A search over share of Ge replaced by Hf for a chosen lattice parameter c of SiGe5N8 (R-3m)

For SiGe5N8 (R-3m), the question was at which share of Ge replaced by Hf its lattice parameter c would equal 14.7469 Å, to within 0.0300 Å. Runs with SevenNet-l3i5 in SevenNet 0.13.0 were made to answer it. The calculations were restricted to the settings 0, 40, 60, 80 and 100 %, and no other values were accessible.

At 60 %, the first run gave 14.8059 Å. The value was too high. Since one run alone did not show which way to go, a second run followed at 40 %, giving 14.6489 Å. The target of 14.7469 Å lay between the results for 40 % and 60 %, which were neighbouring settings, but neither result was within the tolerance. The closer of the two was 60 %, with 14.8059 Å. A straight line between the two results reached the target at about 52 %.